I sought the pressure at which the lattice parameter c of Y2CdSe4 (P3m1) reaches 11.87 Å within 0.01 Å, using SevenNet-0 calculations in SevenNet. Calculations can be carried out only at the following settings: 0, 0.5, 1 and 1.5 GPa.

The initial calculation at 1.5 GPa resulted in 11.71 Å. Given that pressure usually shortens the lattice parameters, and that the value so far was too low, the appropriate next setting was 1 GPa. At this setting I found 11.76 Å. A linear estimate from the last two runs places the target near -0.10 GPa. I therefore ran at 0 GPa, the closest setting available, and obtained 11.87 Å. The result agrees with the target within the tolerance, and the search was complete after three runs.